**Y2Sc3N5 (C2/m): finding the strain along [100] under uniaxial stress that gives a target uniaxial stress**

This study searches for the strain along [100] under uniaxial stress that brings the uniaxial stress of Y2Sc3N5 (C2/m) to -4.18 GPa, to within 1.00 GPa, using PET-OMAD-S calculations in UPET 0.3.1. Runs can be performed at -3, -1.5, +1.5 and +3 %, and at no settings in between.

Starting from +3 %, the first result is 9.56 GPa.
At this point the result is too high. It is known that more stretching needs more tensile stress. This points the search toward +1.5 %, where the value is 4.82 GPa.
A straight line through the last two runs reaches the target at about -1.3 %. The nearest available setting is -1.5 %, which gives -4.87 GPa.
After three runs, the target is reached: -1.5 % gives -4.87 GPa, close enough to -4.18 GPa.